To determine which of 12 crystals of space group C2/m has a band gap of 3.179 eV (tolerance 0.090 eV), successive r2SCAN calculations were performed in GPAW 26.7.0, one candidate at a time.

For reference, the previously calculated formation energy of each candidate is given in the table.

```
candidate,formation energy (eV/atom)
ZnGe2O3,-1.2211
ZnPb2O3,-1.2403
Y3In4N7,-0.8104
CaFeBrO2,-2.2039
TiNb2Al9,-0.4673
HfMo2N3,-0.8243
ZnSn2O3,-1.3444
TiSn3Te4S4,-0.5015
BaAg2SnS4,-0.7562
Pb6Te2SeS3,-0.6010
Na2Ag4S3,-0.5263
CaV2O6,-2.7864
```

Among crystals of space group C2/m, earlier results show that a higher formation energy generally goes with a smaller band gap. This trend guided the choice of candidates. The first candidate, Y3In4N7, gave a band gap of 1.614 eV. Since the value was too low, CaFeBrO2 was calculated next, its formation energy of −2.2039 eV/atom being lower. The result was 0.899 eV. The result for CaFeBrO2 moved away from the target, contrary to the rule of thumb, which indicates that the formation energy is not the only factor. The search was nevertheless continued. With the result below the target, the search moved to CaV2O6, whose formation energy is lower at −2.7864 eV/atom, and obtained 3.161 eV. As the value lies within the tolerance, this is the crystal sought, found after three runs.